At what strain along [001] under uniaxial stress does the density of Ta2O5 (C2/m) reach 6.012 g/cm³, within 0.005 g/cm³? Calculations with PBEsol in SIESTA 5.4.2 answer this. We may pick from 0, +0.8, +1.6 and +2.4 %. No other setting can be run.

We start at 0 %. The result is 6.042 g/cm³. Our value is too high. Because stretching a crystal usually lowers its density, the search moves toward +1.6 %. That run gives 5.980 g/cm³.

By a straight line through the last two points, the target lies at about +0.77 %. The run at +0.8 %, the nearest setting, gives 6.009 g/cm³. It meets the tolerance. In total the search took three runs.